## Target effective hole mass in crystals of four elements

The aim is to find which of 12 crystals of four elements has an effective hole mass of 1.5 mₑ, within 0.1 mₑ. The effective hole mass is calculated for one candidate at a time with PBE in CP2K 2026.2. All structures had previously been relaxed with r2SCAN.

Earlier calculations provide the band gap of all candidates. They are collected in the table below.

<table>
<tr><th>candidate</th><th>structure</th><th>band gap (eV)</th></tr>
<tr><td>Ti2SnPbO6</td><td>P4/mmm</td><td>1.065</td></tr>
<tr><td>LaMgScO4</td><td>I4mm</td><td>2.700</td></tr>
<tr><td>NaSn2BiO6</td><td>P4mm</td><td>1.087</td></tr>
<tr><td>Sr2NbBiO6</td><td>Amm2</td><td>3.341</td></tr>
<tr><td>Sr2ScNbO6</td><td>P4/mmm</td><td>0.775</td></tr>
<tr><td>TiSnPb2O6</td><td>P4/mmm</td><td>1.702</td></tr>
<tr><td>BaTi2SnO6</td><td>Amm2</td><td>1.768</td></tr>
<tr><td>Zn2Cd4Se3S3</td><td>P3m1</td><td>0.727</td></tr>
<tr><td>Zn2Pb3Te4Se</td><td>C2/m</td><td>0.331</td></tr>
<tr><td>LuScIn2O6</td><td>I-42m</td><td>1.736</td></tr>
<tr><td>MgZnCdO3</td><td>Cm</td><td>0.818</td></tr>
<tr><td>Al5In2As6P</td><td>Cm</td><td>1.239</td></tr>
</table>

In earlier results for crystals of four elements, the band gap and the effective hole mass mostly rise together: a larger band gap comes with a larger effective hole mass. This is used to select candidates.

1. The search starts with Zn2Pb3Te4Se, which gives 0.4 mₑ.
2. Since the value is below the target, a crystal with a larger band gap is chosen next. This is TiSnPb2O6 (1.702 eV), which gives 0.5 mₑ.
3. The result is too low, so the next candidate has a larger band gap: Sr2NbBiO6, at 3.341 eV. It gives 1.5 mₑ.

The result matches the target of 1.5 mₑ within the tolerance, so this crystal is the one sought.